Candidates among films that contain arsenic for a required ionisation energy

Among 15 films that contain arsenic, a crystal with an ionisation energy of 5.49 eV (tolerance 0.04 eV) is sought. Candidates are calculated one after the other with HSE06@PBE using GPAW. Prior to these calculations, all structures were relaxed using PBEsol. Values of the band gap are available for all candidates from earlier calculations. They are set out in the following table.

| candidate | crystal structure | film | band gap (eV) |
|---|---|---|---|
| AlInAsP(11-20) | R3m | 8.2 Å | 1.9 |
| Cd2As2O7(110) | C2/m | 16.4 Å | 3.5 |
| Ga4Sb2AsP(010) | Cm | 10.3 Å | 1.2 |
| Al4GaAs5(100) | Imm2 | 4.0 Å | 2.5 |
| AlGa3As2P2(010) | Cm | 9.8 Å | 1.5 |
| Al3SbAsP(010) | Cm | 8.2 Å | 1.7 |
| GaAs(110) | zinc blende | 22.0 Å | 1.4 |
| Al2InAs3(11-20) | P3m1 | 4.1 Å | 2.5 |
| Al3In3SbAs3P2(10-10) | P31m | 6.2 Å | 1.5 |
| Al6SbAs3P2(010) | Cm | 18.1 Å | 1.3 |
| Al3AsP2(010) | Imm2 | 11.7 Å | 1.7 |
| Al3Ga2As3P2(010) | Cm | 7.9 Å | 1.9 |
| Al2InAsP2(100) | Imm2 | 4.0 Å | 2.7 |
| SrZnCdAs2(11-20) | P3m1 | 4.3 Å | 1.7 |
| AlIn2As3(100) | I-4m2 | 6.3 Å | 0.8 |

Earlier results for films that contain arsenic show that a larger band gap mostly goes with a higher ionisation energy. This is used to guide the choice of candidates. For Al2InAs3(11-20), the first candidate, an ionisation energy of 5.85 eV is calculated. Since the result is too high, a smaller band gap is required. The candidate AlInAsP(11-20) (1.9 eV) gives 5.73 eV. Too high a value calls for a smaller band gap, and Al3AsP2(010), with 1.7 eV, is calculated next, yielding 5.95 eV. For Al3AsP2(010), the rule of thumb fails, as the result departs from the target. Other factors besides the band gap must play a part, and the search proceeds. As the value lies above the target, Al6SbAs3P2(010) is selected, having a smaller band gap of 1.3 eV. It gives 5.49 eV. This is the crystal that was sought, and the search ends after four runs.